Target: an effective hole mass of 0.958 mₑ, within 0.030 mₑ. Candidates: 9 crystals that contain indium. Each is calculated with PBE in Quantum ESPRESSO, one at a time.

For each candidate, the minimum direct gap from earlier calculations is shown in the table.

| candidate | structure | minimum direct gap (eV) |
|---|---|---|
| Y2InN3 | I4/mmm | 0.8 |
| In2CdS4 | spinel | 1.1 |
| AlInS3 | R32 | 1.5 |
| Al7InN8 | P3m1 | 1.4 |
| ScInN2 | R3m | 1.3 |
| Sc5In2N7 | C2/m | 1.0 |
| InPS3 | Immm | 1.7 |
| YSc4Al2InN8 | Cm | 2.4 |
| Sc2AlIn2BN6 | Cm | 1.4 |

The choice is guided by earlier results for crystals that contain indium. In these, the effective hole mass is mostly larger where the minimum direct gap is larger.

A first calculation on AlInS3 gives 0.688 mₑ. This is too low. A crystal with a larger minimum direct gap is next: InPS3, with 1.7 eV. It gives 0.968 mₑ. This crystal matches the target. No further candidates are needed.